## Dependence of the volume per atom of Re (hcp) on pressure

Calculations with LDA in SIESTA are used to find the pressure that gives Re (hcp) a volume per atom of 14.24 Å³, with a tolerance of 0.02 Å³. Runs are available at 0, 2.5, 5 and 10 GPa and at no intermediate or further settings.

The run at 0 GPa is the first and gives 14.34 Å³. Because pressure lowers the volume per atom, a value that is too high indicates which side to search. The next setting was 5 GPa, and the result was 14.17 Å³. The straight line through the two most recent results crosses the target at about 2.9 GPa. At 2.5 GPa, the nearest setting available, the result is 14.25 Å³. This meets the target within the tolerance. The search stops here, with three runs made in total.